The task is to find, among 9 crystals that contain germanium, a crystal with a mean nearest-neighbour distance of 2.3575 Å to within 0.0300 Å. Each candidate is calculated in turn with PBEsol in Quantum ESPRESSO 7.5. The following table collects the mean atomic mass, which is known in advance for all candidates.

| candidate | structure | mean atomic mass (u) |
|---|---|---|
| PdPtSiGe | P2_1/m | 100.6 |
| Ge2BiSb3Te8 | C222 | 124.3 |
| Ca3GeSe4 | Pm-3m | 63.6 |
| Ge11Sn5 | P3m1 | 87.0 |
| CoNiSiGe | Pmm2 | 54.6 |
| Ni8Si7Ge | Pm | 46.2 |
| Si14GePb | P-42m | 42.1 |
| CdGeN2 | R3m | 53.3 |
| ZrAgGe2 | P4/nmm | 86.1 |

Since earlier results for crystals that contain germanium show a higher mean atomic mass mostly accompanying a larger mean nearest-neighbour distance, the search among them relied on this tendency. For the first candidate, Ni8Si7Ge, the calculation gives 2.2720 Å. The result is below the target, so CoNiSiGe, with a higher mean atomic mass of 54.6 u, is calculated next and gives 2.3497 Å. This is the crystal that was sought, and the search ends here.